**Locating a chosen mean nearest-neighbour distance among crystals of space group P-4m2**

The task is to find, among 9 crystals of space group P-4m2, one whose mean nearest-neighbour distance is 2.0153 Å within 0.0300 Å. Candidates are calculated one by one with PET-OMat-S, using UPET.

As a guide, the known mean atomic mass of each candidate is collected in the table that follows.

| candidate | mean atomic mass (u) |
|---|---|
| HfVO4 | 48.9 |
| Co2CuAg3Sn2 | 92.8 |
| B2AsN | 27.6 |
| TiPt2Mo5 | 114.7 |
| AlBP2 | 24.9 |
| Zr2GeSnO8 | 41.8 |
| Hf3SnO8 | 65.2 |
| In2SbP | 95.6 |
| CdZnS2 | 60.5 |

Within crystals of space group P-4m2, earlier results show the mean nearest-neighbour distance mostly rising as the mean atomic mass does, so that a higher mean atomic mass points to a larger mean nearest-neighbour distance. This guides the selection. For Co2CuAg3Sn2, the first candidate, the calculation gives 2.7343 Å. With the last value too high, B2AsN is taken next, as its mean atomic mass (27.6 u) is lower. The calculation yields 1.7921 Å. A straight line through the last two results puts the target at a mean atomic mass of about 43.0 u. Of the crystals left, Zr2GeSnO8 comes nearest, at 41.8 u, and gives 2.0106 Å. That matches the target of 2.0153 Å within the tolerance, so this is the crystal that was looked for.